**Finding the thickness of a film with (010) faces at which GaCuSeS (Cc) reaches a target minimum direct gap**

We want the thickness of a film with (010) faces at which GaCuSeS (Cc) has a minimum direct gap of 1.01 eV. A tolerance of 0.06 eV is allowed. The runs use LDA in CP2K. Before these calculations, the structures had been relaxed with PBEsol. The setting is limited to a fixed set. It can take 3.8, 7.7, 11.5 and 15.4 Å, and nothing in between.

We start at 7.7 Å. The result is 1.18 eV.

That is above the target. A single run cannot tell the direction, so we also try 11.5 Å. It gives 0.99 eV. The tolerance is met, and no further run is needed.